Selecting a crystal from films with (11-20) faces by its surface energy

The question in this part is which of 10 films with (11-20) faces has a surface energy of 0.54 J/m², within 0.09 J/m², where the surface energy is calculated for one candidate at a time with r2SCAN in the unnamed plane-wave code.

Earlier calculations provide the mean nearest-neighbour distance of all the candidates, and these values are collected in the following table.

| candidate | crystal structure | film | mean nearest-neighbour distance (Å) |
|---|---|---|---|
| Mg2ZnCdO4(11-20) | P3m1 | 5.0 Å | 1.934 |
| ZrTiC2(11-20) | R-3m | 6.4 Å | 2.057 |
| TaGe2(11-20) | P6_222 | 6.6 Å | 2.619 |
| VMoN2(11-20) | P-6m2 | 7.0 Å | 2.025 |
| Al6NiCuPt2(11-20) | P3m1 | 6.2 Å | 2.465 |
| ThCd2(11-20) | P6/mmm | 12.5 Å | 3.064 |
| AmRbO2F2(11-20) | R-3m | 8.5 Å | 2.167 |
| HfTiNbN3(11-20) | P3m1 | 9.3 Å | 2.072 |
| AlInSbAs(11-20) | P3m1 | 17.3 Å | 2.548 |
| PdTe(11-20) | NiAs type | 6.2 Å | 2.682 |

For films with (11-20) faces, earlier results indicate that a larger mean nearest-neighbour distance usually goes together with a lower surface energy. This helped in deciding which candidate to try.

1. The first calculation was done for HfTiNbN3(11-20), and the result is 2.54 J/m².
2. The value is above the target, so the search moves to a candidate with a larger mean nearest-neighbour distance. This is PdTe(11-20), whose mean nearest-neighbour distance is 2.682 Å, and it gives 0.50 J/m².

As this falls within the allowed deviation from 0.54 J/m², this crystal is the one that was sought, and the search stopped here.